This entry searches for the biaxial strain in the (0001) plane at which the Fermi velocity of HfMoN2 (P-6m2) is 2.86 ×10⁵ m/s, allowing 0.02 ×10⁵ m/s. PBEsol calculations in FLEUR MaX-R8.1 supply the values. For reference, the settings that can be run are -0.75, 0, +0.75 and +1.5 %. Values in between cannot be computed directly.

Starting at +0.75 %, the calculation gives 2.98 ×10⁵ m/s. This is above the target. To see how the value responds, I run at 0 % as well and get 2.86 ×10⁵ m/s. With this result inside the tolerance, the search is complete after two runs.